## Finding the biaxial strain in the (001) plane that gives ZrO2 (P4_2/nmc) a chosen minimum direct gap

The aim was to find the biaxial strain in the (001) plane that brings the minimum direct gap of ZrO2 (P4_2/nmc) to 4.13 eV, within 0.02 eV. I calculated it with PBEsol in FLEUR MaX-R8.1. Only the settings -2.4, -1.2, 0, +1.2 and +2.4 % are open to calculation here.

At -2.4 %, the first run gives 4.25 eV. My first run used a setting at one end of the range, and its value came out too high. That leaves only the settings on one side, so I ran -1.2 % next. It gives 4.18 eV. The linear estimate from the last two runs is about -0.3 %. I used 0 %, the nearest setting available, and it gives 4.10 eV. The search ends here without a match. -1.2 % and 0 % are neighbours among the available settings, and 4.13 eV lies between their results. Neither result is within the tolerance. Of the two, 0 % comes closest with 4.10 eV. A linear interpolation places the target at about -0.5 %.